For Mn6PdIr (P-6m2), the question is which strain along [0001] under uniaxial stress gives a transverse strain of -0.274 % within 0.040 %. Each run is a PBE calculation in Quantum ESPRESSO 7.5. The answer is limited to the computed settings, which are -1.6, -0.8, +0.8 and +1.6 %.

The first run, at -1.6 %, gives 0.441 %.

So far the value is too high. It is known that a crystal that is stretched in one direction usually shrinks across it. Accordingly +0.8 % is tried next and yields -0.202 %.

Since the last step fell short in the right direction, the search moves on to +1.6 %. The result is -0.387 %.

Neither +0.8 % nor +1.6 %, two neighbouring settings, gives a result within the tolerance, although the target of -0.274 % lies between them. Setting +0.8 % is closer, with -0.202 %. The target would be reached at about +1.11 % on a straight line between the two.

The table below gives every run in the order it was made.

| strain (%) | transverse strain (%) |
|---|---|
| -1.6 | 0.441 |
| 0.8 | -0.202 |
| 1.6 | -0.387 |